Among 8 fluorine-doped crystals, I look for one with a change in volume per atom of −1.76 %, allowing 0.07 % either way. Each candidate is calculated separately with rVV10 in the unnamed code. For each candidate, the distance to the site's neighbours is known from earlier calculations and is given here.

| candidate | crystal structure | defect | mean distance to neighbours (Å) |
|---|---|---|---|
| GeSnO2 | P4/nmm | F-doped, cell of 32 atoms | 2.31 |
| HfSnSe2S2 | P3m1 | F-doped, cell of 24 atoms | 2.38 |
| ReW3SeS7 | P3m1 | F-doped, cell of 36 atoms | 2.33 |
| TaS2 | R-3m | F-doped, cell of 24 atoms | 2.37 |
| TiMoSe2S2 | P3m1 | F-doped, cell of 24 atoms | 2.30 |
| CrO3 | Ama2 | F-doped, cell of 32 atoms | 1.89 |
| MoO3 | P2_1/m | F-doped, cell of 32 atoms | 2.07 |
| WMoO6 | Pm | F-doped, +3% biaxial strain in the (001) plane, cell of 32 atoms | 2.15 |

Earlier results for fluorine-doped crystals show that those with a larger distance to the site's neighbours mostly have a smaller change in volume per atom. I use this to guide my choice. I start with F-doped WMoO6, whose change in volume per atom comes out as 0.46 %. The result lies above the target. Next I take F-doped HfSnSe2S2, with a larger distance to the site's neighbours of 2.38 Å, and obtain −1.70 %. This crystal meets the requirement, so no further candidates need to be checked.